Searching gallium-doped crystals that contain oxygen for a target change in volume per atom

Goal: find among 8 gallium-doped crystals that contain oxygen one with a change in volume per atom of -1.97 % within 0.10 %. Candidates are calculated one after another using PET-OMat-S in UPET 0.3.1.

Earlier calculations give the distance to the site's neighbours for every candidate. These values are listed here.

\begin{tabular}{lrrr}
\hline
candidate & crystal structure & defect & mean distance to neighbours (Å) \\
\hline
MgZn2O3 & P3m1 & Ga-doped, cell of 36 atoms & 1.92 \\
LiNbO3 & R3c & Ga-doped, cell of 40 atoms & 2.04 \\
TiNi4SiO8 & F-43m & Ga-doped, cell of 28 atoms & 2.04 \\
BaIn2O4 & P2\_1/m & Ga-doped, cell of 28 atoms & 2.11 \\
LiAlO2 & P4\_12\_12 & Ga-doped, cell of 32 atoms & 1.86 \\
ZnCdSnO4 & Pmma & Ga-doped, cell of 28 atoms & 2.09 \\
In2SiGeO7 & Cm & Ga-doped, cell of 44 atoms & 2.05 \\
ZnAl4CdO8 & F-43m & Ga-doped, cell of 56 atoms & 1.87 \\
\hline
\end{tabular}

For gallium-doped crystals that contain oxygen, earlier results link distance to the site's neighbours and change in volume per atom. A larger distance to the site's neighbours mostly means a smaller change in volume per atom. The next candidate is chosen on that basis.

1. Ga-doped TiNi4SiO8 is calculated first. It gives 0.41 %.
2. That is too high. Next comes a crystal with a larger distance to the site's neighbours: Ga-doped BaIn2O4, at 2.11 Å. It gives -1.90 %.

This is the crystal the search was for. The search ends.